I want to know at which pressure the lattice parameter c of NiSb (NiAs type) comes to 5.02 Å, within 0.01 Å. To find out, I run WC calculations in Quantum ESPRESSO. The settings at which I am able to carry out runs are 0, 5, 10, 15 and 20 GPa.

My first run is at 0 GPa. The result is 5.08 Å. My result is too high at this point. Since pressure usually shortens the lattice parameters, the next setting should be 5 GPa. It gives 5.02 Å. With this I have reached 5.02 Å within the tolerance, after two runs in all.